Which of these 10 crystals of the CsCl type has a density of 6.526 g/cm³, within 0.200 g/cm³? The density is calculated with PBE in the unnamed code, one candidate at a time. To guide the choice, the mean atomic mass is known for all candidates:

\begin{tabular}{lr}
\hline
candidate & mean atomic mass (u) \\
\hline
LiCl & 21.20 \\
TlCl & 119.91 \\
CuI & 95.22 \\
ZrB & 51.02 \\
NaCl & 29.22 \\
LiHg & 103.77 \\
KTi & 43.48 \\
RbCl & 60.46 \\
KCl & 37.27 \\
KCr & 45.55 \\
\hline
\end{tabular}

For crystals of the CsCl type, earlier results point to a simple pattern: the mean atomic mass and the density tend to rise together. A higher mean atomic mass mostly means a higher density, and the choice follows from that.

First up is LiCl, with a result of 1.987 g/cm³.

Since the result is below the target, a crystal with a higher mean atomic mass comes next. RbCl, at 60.46 u, gives 3.130 g/cm³.

Too low. Moving to a higher mean atomic mass, the next choice is LiHg (103.77 u), which yields 9.141 g/cm³.

Drawing a straight line through the two latest results, the target should lie near a mean atomic mass of 84.93 u. The closest remaining candidate is CuI (95.22 u), which yields 6.506 g/cm³.

This is the crystal that was being looked for, so the search ends here.